I search 12 crystals of space group R3 that contain oxygen for an elastic constant C11 of 196.45 GPa ± 7.00 GPa, calculating one candidate after another with SevenNet-0 in SevenNet. Earlier calculations give the volume per atom of each candidate:

| candidate | volume per atom (Å³) |
|---|---|
| MgCdSn2O6 | 12.52 |
| TiFe2BiO6 | 12.05 |
| Sc2TiBiO6 | 12.76 |
| NaNbWO6 | 13.39 |
| HfZn2SiO6 | 10.25 |
| Sc2AlGaO6 | 10.54 |
| KNaBi2O6 | 16.57 |
| Mg2ZrTiO6 | 11.20 |
| ScAl2SbO6 | 10.58 |
| ZnPdPb2O6 | 13.05 |
| Y3GaO6 | 13.56 |
| Cd2SiGeO6 | 11.28 |

Earlier results for crystals of space group R3 that contain oxygen show that those with a larger volume per atom mostly have a lower elastic constant C11. I use this to guide the choice.

The first candidate is NaNbWO6, and its elastic constant C11 comes out as 140.06 GPa. The result is below the target. Next is TiFe2BiO6, whose volume per atom is smaller at 12.05 Å³. It gives 198.52 GPa. This is the crystal I was looking for, so the search ends here.